**Finding the biaxial strain in its plane that gives Bi2Te3 (single layer) a chosen electron affinity**

Below, the biaxial strain in its plane is varied for Bi2Te3 (single layer) until its electron affinity lies within 0.020 eV of 4.579 eV. The calculations were done in GPAW with PBEsol. Calculations are available only at the following settings: -1, 0, +1 and +2 %.

A first calculation at 0 % yields 4.438 eV. That is too low, and one run alone does not show which way to go, so a second run is made at +2 %. It gives 4.738 eV. A straight line through the two latest points meets the target at roughly +0.9 %, so the next run is at the nearest available setting, +1 %. It yields 4.591 eV. This meets the target within the tolerance. In total the search took three runs.

All runs mentioned above appear in the table below, listed in the order in which they were made.

| strain (%) | electron affinity (eV) |
|---|---|
| 0 | 4.438 |
| 2 | 4.738 |
| 1 | 4.591 |